# Biaxial strain in the (0001) plane required for a given density of GaInTeSe (R3m)

This memo describes a search for the biaxial strain in the (0001) plane at which GaInTeSe (R3m) has a density of 5.43 g/cm³, with a tolerance of 0.02 g/cm³. The calculations use PBE+D3(BJ) in GPAW. Calculations are available only at the following settings: -3, -1.5, 0, +1.5 and +3 %.

The search begins at 0 %, which gives 5.52 g/cm³. With the result too high, the next setting is chosen on the side indicated by physics: stretching a crystal usually lowers its density. The run at +1.5 % returns 5.42 g/cm³.

This is within the tolerance of the target, and the search ends. Interpolated between the runs, the setting for exactly 5.43 g/cm³ is about +1.35 %.